Strain along [010] under uniaxial stress as a handle on the minimum direct gap of Ge3PbO8 (C2/m)

The question here is which strain along [010] under uniaxial stress brings the minimum direct gap of Ge3PbO8 (C2/m) to 0.70 eV, with a tolerance of 0.02 eV. The runs were done with SCAN in VASP. Before these calculations, all structures had been relaxed with r2SCAN. We can run the calculations at -1.6, -0.8, 0, +0.8 and +1.6 %, and at no other settings.

Our first run is at 0 %. It yields 0.83 eV.
The value is above the target. Since one run gives no direction, we try +0.8 % next, which gives 0.75 eV.
A linear estimate from the last two runs puts the target near +1.30 %. We run at +1.6 %, the closest setting available, and get 0.67 eV.
No setting meets the target of 0.70 eV. The neighbouring settings +0.8 % and +1.6 % give results on either side of it, but neither falls within the tolerance. The closer one is +1.6 %, with 0.67 eV. A straight line between the two results reaches the target at about +1.30 %.